# Locating a desired value of density among crystals of space group P-62m that contain sulfur

To find which of 8 crystals of space group P-62m that contain sulfur reaches a density of 6.8 g/cm³ to within 0.2 g/cm³, candidates were calculated in turn using r2SCAN as implemented in VASP 6.6.1. The mean atomic mass of each candidate is already known and is listed in the following table.

| candidate | mean atomic mass (u) |
|---|---|
| V3Au2TeS6 | 72.2 |
| CsKS2 | 59.0 |
| V3Cu2TeS6 | 50.0 |
| Zr6FeS2 | 74.1 |
| K5AgS3 | 44.4 |
| K5CuS3 | 39.5 |
| V3Ag2TeS6 | 57.4 |
| CsS | 82.5 |

Among crystals of space group P-62m that contain sulfur, a higher mean atomic mass has in earlier results mostly gone with a higher density, which served as a guide in choosing the next candidate.

Starting with K5CuS3, the calculation gives a density of 2.1 g/cm³.

Too low a value calls for a higher mean atomic mass, so Zr6FeS2, with 74.1 u, follows and gives 6.7 g/cm³.

The target is reached by Zr6FeS2, whose value is 6.7 g/cm³.